Here 11 crystals of space group Pm that contain oxygen are screened for a shear modulus of 40.8 GPa, within 1.0 GPa. The shear modulus of each candidate is computed separately with MACE-MPA-0+D3(BJ) in MACE.

Earlier calculations provide the formation energy of the candidates. The following table summarises them.

```
candidate     formation energy (eV/atom)
LiScNbAlO6                         -2.98
Zn5Hg3O8                           -1.09
Mg3Zn4CdO8                         -1.99
LaLuY2O6                           -3.74
Hf2GeSnO8                          -2.71
MgGa2In2CdO8                       -1.97
MgZn2CdO4                          -1.77
Mg2ZnCd5O8                         -1.60
Cd2Bi2BrClO4                       -1.39
CsRb3As4O8                         -1.69
Mg2ZnCdO4                          -2.08
```

Among crystals of space group Pm that contain oxygen, a higher formation energy mostly goes with a lower shear modulus, as earlier results show. The search uses this to choose the next candidate.

The search starts with MgGa2In2CdO8, which gives 45.4 GPa. The result is above the target. The next candidate, CsRb3As4O8, has a higher formation energy of -1.69 eV/atom and gives 9.6 GPa. A result that is too low calls for a lower formation energy. The candidate MgZn2CdO4 has -1.77 eV/atom. It yields 31.2 GPa. The search closes here without a result. The rule that guided it, applied to the values obtained, calls for a formation energy from -1.97 eV/atom to -1.77 eV/atom. No untried candidate lies in that range. Of the crystals computed, MgGa2In2CdO8 came closest, with 45.4 GPa.